Matching a wanted Debye temperature within crystals that contain tantalum

Out of 9 crystals that contain tantalum, which has a Debye temperature of 384 K, within 9 K? I computed candidates one after another with MACE-MPA-0 in MACE 0.3.16. For all candidates the mean atomic mass is known already:

\begin{tabular}{lr}
\hline
candidate & mean atomic mass (u) \\
\hline
TiTaPb2O6 (P4/mmm) & 73.9 \\
ZrTaGe2 (P4/mmm) & 104.4 \\
TaNb7P8 (Fmm2) & 67.4 \\
HfTaVC2 (R3m) & 86.9 \\
Ca2TiTaO6 (Fm-3m) & 40.5 \\
ScTaZnRe (F-43m) & 119.4 \\
YTaSiGe (Pc) & 92.6 \\
TaNbAl2O8 (I-4m2) & 38.0 \\
Ta3Nb3Co4Cu2 (I4/mmm) & 98.7 \\
\hline
\end{tabular}

For crystals that contain tantalum, previous calculations show mean atomic mass and Debye temperature mostly moving in opposite directions: a higher mean atomic mass, a lower Debye temperature. The choice follows from that.

Ta3Nb3Co4Cu2 goes first and gives a Debye temperature of 291 K.

As the value fell short of the target, TiTaPb2O6, whose mean atomic mass is lower at 73.9 u, was calculated next and gave 388 K.

It matches 384 K, which ends the search after two runs.